**Identifying, among crystals that contain zinc, a crystal with a specified mean nearest-neighbour distance**

Among 15 crystals that contain zinc, a crystal is sought with a mean nearest-neighbour distance of 2.16 Å, within a tolerance of 0.03 Å. The mean nearest-neighbour distance of each candidate is calculated in turn with SevenNet-0, using SevenNet 0.13.0.

The table below gives the mean atomic mass of every candidate, which is known in advance.

| candidate | mean atomic mass (u) |
|---|---|
| Zn2Sn2SbAs3 (C2) | 89.34 |
| MgZnHg2Te4 (Pmm2) | 125.16 |
| Li2ZnSnS4 (I-4) | 40.78 |
| Zn4CdO5 (Cm) | 45.39 |
| ZnPdO2 (Pmna) | 50.95 |
| ZnHg2Se3 (P3m1) | 117.25 |
| ZnAg (CsCl type) | 86.62 |
| Zn2Cd2TeSe3 (P3m1) | 90.01 |
| RbZnF3 (cubic perovskite) | 41.57 |
| Zn3Te2Se (Imm2) | 88.39 |
| SrZn2P2 (P-3m1) | 56.07 |
| ZrZnO3 (R-3) | 40.92 |
| MgZn3Se4 (Pm-3m) | 67.04 |
| Zn2InAgSe4 (I-42m) | 83.67 |
| MgZn3O4 (P3m1) | 35.56 |

Among crystals that contain zinc, a higher mean atomic mass has in earlier results mostly gone together with a larger mean nearest-neighbour distance. The search draws on this tendency.

ZnAg is calculated first and gives 2.77 Å. Being too high, this value points to a crystal with a lower mean atomic mass. MgZn3O4, with 35.56 u, is calculated next and gives 2.00 Å. A straight line through the last two results places the target at a mean atomic mass of about 46.17 u. Of the remaining candidates, Zn4CdO5 comes closest, with 45.39 u, and gives 2.02 Å. To raise the result, the search moves to a higher mean atomic mass, selecting SrZn2P2 (56.07 u). The value obtained is 2.60 Å. On a linear estimate, the target should be met at a mean atomic mass near 47.97 u. ZnPdO2, with a mean atomic mass of 50.95 u, is the nearest of the remaining crystals and gives 2.04 Å. On the basis of the results obtained so far and the criterion that guided the search, the desired crystal would be expected to have a mean atomic mass between 50.95 u and 56.07 u. None of the remaining candidates falls within this interval, and the search therefore ends without a match. The closest result was that of ZnPdO2, at 2.04 Å.